Which share of Si replaced by V gives ZrRuSi (P-62m) the wanted formation energy

Search over the share of Si replaced by V for ZrRuSi (P-62m), target formation energy -0.176 eV/atom, tolerance 0.040 eV/atom. Method PBE, program GPAW 26.7.0. The calculations can be done at 0, 33.3, 66.7 and 100 % and at no other settings.

Run 1, at 0 %, gives -0.941 eV/atom. The starting setting was the end of the available range, and its value was too low. The search can move in one direction only. Next: 66.7 %, giving -0.399 eV/atom.

The last two runs, joined by a straight line, put the target near 94 %. At 100 %, the nearest setting, the result is -0.167 eV/atom. The target was -0.176 eV/atom, and this result is within tolerance. Done.